Tuning the density of BaAlSi (P-6m2) by biaxial strain in the (0001) plane

Calculations with PBEsol, carried out in Quantum ESPRESSO, are used to find the biaxial strain in the (0001) plane at which BaAlSi (P-6m2) has a density of 3.987 g/cm³, to within 0.004 g/cm³. At settings other than -1.5, -1, -0.5 and 0 %, no runs could be done.

Starting at 0 %, one obtains 3.958 g/cm³. The current result is too low, and stretching a crystal usually lowers its density. This fixes the side on which the next setting is chosen. At −0.5 % the calculation gives 3.986 g/cm³. This lies within the tolerance, and the search ends after two runs.